Aim: find which of 10 crystals of two elements reaches a band gap of 1.108 eV, give or take 0.200 eV. Method LDA, program PySCF, one crystal at a time. The structures were relaxed beforehand with r2SCAN+rVV10, not with the method used here.

For all candidates the mean atomic mass is known beforehand, as listed here:

| candidate | structure | mean atomic mass (u) |
|---|---|---|
| GeH4 | C2/c | 15.3 |
| GeTe | P3m1 | 100.1 |
| SnO | rock salt | 67.4 |
| SnSe | P4/nmm | 98.8 |
| BN | P-6m2 | 12.4 |
| PbBr2 | P3m1 | 122.3 |
| BN | wurtzite | 12.4 |
| GeH4 | P2_12_12_1 | 15.3 |
| NiO2 | CdI2 type | 30.2 |
| SnO | Cmce | 67.4 |

My choice follows earlier results for crystals of two elements, in which a higher mean atomic mass mostly came with a smaller band gap.

I begin with NiO2 and get 0.700 eV.

The result is too low. Next is GeH4 (C2/c), with a mean atomic mass of 15.3 u, which is lower. It gives 1.125 eV.

That is the one. I stop here.